We want to find the biaxial strain in the (001) plane at which the mean nearest-neighbour distance of LuVO4 (I4_1/amd) comes to 1.811 Å, to within 0.001 Å, using r2SCAN calculations in the unnamed plane-wave code. We can run the calculation at 0, +0.8, +1.6 and +2.4 %, but not at settings between these values.

Our first calculation was done at 0 %. It gives 1.795 Å. Our current value was too low. Physics helps here: stretching a crystal usually moves its atoms apart. That fixes the side of the next setting, +0.8 %, and the run there gave 1.801 Å. A linear estimate from the two most recent runs gives about +2.13 %. The nearest available setting is +2.4 %, which yields 1.811 Å. This result is inside the tolerance, so the search is complete.

The table below lists all runs described above, in the order in which they were made.

| strain (%) | mean nearest-neighbour distance (Å) |
|---|---|
| 0 | 1.795 |
| 0.8 | 1.801 |
| 2.4 | 1.811 |